### Searching crystals that contain aluminium for a chosen Debye temperature

Among 15 crystals that contain aluminium, we look for one with a Debye temperature of 268 K, to within 10 K. Each candidate is calculated in turn with PET-OMat-S, using UPET. Before choosing, we list the mean nearest-neighbour distance of each candidate, which earlier calculations have already provided.

| candidate | structure | mean nearest-neighbour distance (Å) |
|---|---|---|
| AlIn4N5 | C2/m | 2.226 |
| Al9CdCoMo | P-6m2 | 2.612 |
| Al2Ga2SbAs2P | Aem2 | 2.472 |
| Al4CoNiPt2 | P4/mmm | 2.600 |
| TaAlGa2 | I-4m2 | 2.707 |
| AlCoNi | I4mm | 2.455 |
| Al4Ni3Ru | P4/mmm | 2.519 |
| ZnAlPdPt5 | I2_12_12_1 | 2.751 |
| AlFe2Si | Heusler | 2.427 |
| AlCd2O4 | spinel | 1.958 |
| Al2NiAg | Heusler | 2.637 |
| Sc3Al2InN6 | Cm | 2.147 |
| AlIn3Bi2As2 | Cm | 2.669 |
| Nb3AlCuMo3 | Pmm2 | 2.592 |
| Li2AlGa2Ge | P1 | 2.634 |

In earlier results for crystals that contain aluminium, the mean nearest-neighbour distance and the Debye temperature mostly move in opposite directions: a larger mean nearest-neighbour distance tends to come with a lower Debye temperature. This informs which candidate we take. We start with TaAlGa2, which gives 389 K. That is too high, so we turn to a crystal with a larger mean nearest-neighbour distance: ZnAlPdPt5, whose mean nearest-neighbour distance is 2.751 Å. It gives 263 K. The search is complete after two runs, since this crystal meets the requirement.